## Searching crystals that contain tungsten for a wanted value of density

Using rev-vdW-DF2 in CP2K 2026.2, we calculated the density of one candidate at a time, looking among 10 crystals that contain tungsten for a value of 8.435 g/cm³ within 0.200 g/cm³.

The known mean atomic mass of each candidate is given below.

| candidate | structure | mean atomic mass (u) |
|---|---|---|
| WSbBr | P-6m2 | 128.5 |
| WSnSe2S2 | P3m1 | 87.4 |
| W4Te3Se5 | P3m1 | 126.1 |
| WAs2 | I4/mcm | 111.2 |
| ZrWSe2S2 | P3m1 | 82.9 |
| WS2 | P6_3/mmc | 82.7 |
| Nb3WTe7S | Pm | 115.7 |
| W3MoS12 | P4 | 64.5 |
| WSe2 | CdI2 type | 113.9 |
| WN | NiAs type | 98.9 |

Among crystals that contain tungsten, earlier results showed that the density was mostly higher where the mean atomic mass was higher. The search followed this trend.

For the first candidate, ZrWSe2S2, the calculation gave 6.390 g/cm³.

The value lay below the target, so the search moved to a higher mean atomic mass. For WN, with 98.9 u, the calculation gave 16.332 g/cm³.

The linear estimate from the last two runs was a mean atomic mass of about 86.2 u. Among the crystals left, WSnSe2S2, at 87.4 u, was nearest, and its calculation gave 6.633 g/cm³.

After three runs, the search was stopped. The results gathered and the guiding rule placed the mean atomic mass of the wanted crystal between 87.4 u and 98.9 u, but no remaining candidate had a value there. Of the crystals computed, WSnSe2S2 came closest, with 6.633 g/cm³.